Biaxial strain in the (0001) plane required for a target minimum direct gap in Se (P3_221)

At which biaxial strain in the (0001) plane does the minimum direct gap of Se (P3_221) come to 0.65 eV, within 0.02 eV? Calculations with PBE+D3(BJ) in GPAW are used to answer this. The available settings are limited to -1.6, -0.8, 0, +0.8 and +1.6 %.

The initial run is at -1.6 %. It gives 0.30 eV. Starting from an extreme setting gave a value that is too low. That leaves settings on one side only, and the next run, with -0.8 %, gives 0.40 eV.

The last step went the right way but not far enough, so the next run is at 0 %. It gives 0.48 eV. A linear estimate based on the last two runs gives roughly +1.70 %. The next run uses +1.6 %, nearest to that, and yields 0.64 eV. The result lies close enough to the target of 0.65 eV, so no further run is needed.